### Which of the crystals that contain germanium has the wanted density

The search covers 10 crystals that contain germanium, looking for a density of 3.1 g/cm³ give or take 0.2 g/cm³. Each candidate is calculated in turn, with PBEsol in GPAW 26.7.0.

The mean atomic mass of each candidate is already known and is listed below.

| candidate | structure | mean atomic mass (u) |
|---|---|---|
| NbCo6Ge6 | P6/mmm | 68 |
| LiFe6Ge4 | R-3m | 58 |
| WMoSi2Ge2 | Cm | 80 |
| Ge3As4 | Fd-3m | 74 |
| Si6GeC | Pm | 32 |
| ZrSiGeN4 | Cm | 35 |
| Ti3AlGe | Pm-3m | 49 |
| ZnGeN2 | Pmn2_1 | 42 |
| Si3Ge5 | Pmm2 | 56 |
| Si5Ge5Sn2 | Pm | 62 |

In earlier results for crystals that contain germanium, the density was mostly higher where the mean atomic mass was higher. This rule, limited to crystals that contain germanium, informs the selection.

For Si5Ge5Sn2, the first candidate, the density is 4.4 g/cm³. Above the target, so the search moves to a lower mean atomic mass. Si3Ge5, with 56 u, gives 4.3 g/cm³. That is too high, so next comes a crystal with a lower mean atomic mass: Ti3AlGe, at 49 u. It gives 4.1 g/cm³. Since the value is too high, ZnGeN2 is chosen for its lower mean atomic mass of 42 u. Its result is 6.0 g/cm³. The result for ZnGeN2 moved away from the target, against the rule of thumb. So mean atomic mass is not all that counts. The search continues. Since the value is too high, Si6GeC is chosen for its lower mean atomic mass of 32 u. Its result is 3.0 g/cm³. Having found the crystal that meets the target, the search stops after five runs.